Target minimum direct gap of Zn2Cd3HgTe6 (P3m1) via control of pressure

This search determines the pressure that brings the minimum direct gap of Zn2Cd3HgTe6 (P3m1) to 0.35 eV, within 0.02 eV. Calculations use PBEsol and are performed in VASP. Structures used in these calculations had been relaxed with PBE. Runs are available only at the following settings: 0, 1.5, 3, 4.5 and 6 GPa.

Starting at 1.5 GPa, the result is 0.28 eV. Result too low. To establish the direction, the next run is at 0 GPa: 0.18 eV.

A straight line through the last two runs reaches the target at about 2.5 GPa. The nearest available setting is 3 GPa, which gives 0.36 eV. This value lies within the tolerance around the target of 0.35 eV, so the search stops here.

The table records each run in the sequence in which it was performed.

| pressure (GPa) | minimum direct gap (eV) |
|---|---|
| 1.5 | 0.28 |
| 0 | 0.18 |
| 3 | 0.36 |